The 10 crystals of space group P4mm considered here are calculated one at a time with PBEsol in VASP, until one gives an effective electron mass of 0.341 mₑ within 0.008 mₑ. The following table gives, for each candidate, the minimum direct gap as found in earlier calculations.

| candidate | minimum direct gap (eV) |
|---|---|
| Th2PIO2 | 0.337 |
| TaNb2PO10 | 0.456 |
| NaPb2BiO6 | 0.680 |
| BaMg2AsP | 1.170 |
| Ba2TiPbO6 | 1.568 |
| Ca2ZrTiO6 | 3.033 |
| Mg2ZrTiO6 | 3.099 |
| CsKIBr | 3.961 |
| MoTeO6 | 1.354 |
| Ca6As2Br3Cl3 | 1.558 |

Earlier results for crystals of space group P4mm show that those with a larger minimum direct gap mostly have a larger effective electron mass. This guides the choice of candidate.

Starting with Th2PIO2, one obtains 0.296 mₑ.

The result falls short of the target. The next candidate is therefore NaPb2BiO6, whose minimum direct gap is larger at 0.680 eV, and it yields 0.288 mₑ.

Against expectation, the result for NaPb2BiO6 is further off, and the minimum direct gap alone cannot be relied upon. With the result below the target, BaMg2AsP follows, having a minimum direct gap of 1.170 eV, which is larger. Its result is 0.347 mₑ.

That result is within the tolerance, and this crystal is therefore the one sought.